# Finding the pressure that gives Pr3BePSe4 (P-43m) a chosen mean nearest-neighbour distance

The aim is to find the pressure at which the mean nearest-neighbour distance of Pr3BePSe4 (P-43m) reaches 2.4742 Å, within 0.0020 Å. Calculations with PBEsol in VASP 6.6.1 are used to answer this. The choice is limited to 0, 1, 2 and 3 GPa, because runs were possible only at these settings.

Starting at 0 GPa gives a value of 2.5141 Å. Up to this point the value was too high. It is known that pressure usually brings the atoms closer together, so the search moved to 1 GPa and obtained 2.5004 Å. A linear estimate based on the last two runs points to about 2.9 GPa. We therefore run at 3 GPa, the closest available setting, and obtain 2.4756 Å. The run at 3 GPa gives 2.4756 Å, which meets the target of 2.4742 Å. In total, three runs were needed.

The table below lists all runs described above, in the order in which they were made.

| pressure (GPa) | mean nearest-neighbour distance (Å) |
|---|---|
| 0 | 2.5141 |
| 1 | 2.5004 |
| 3 | 2.4756 |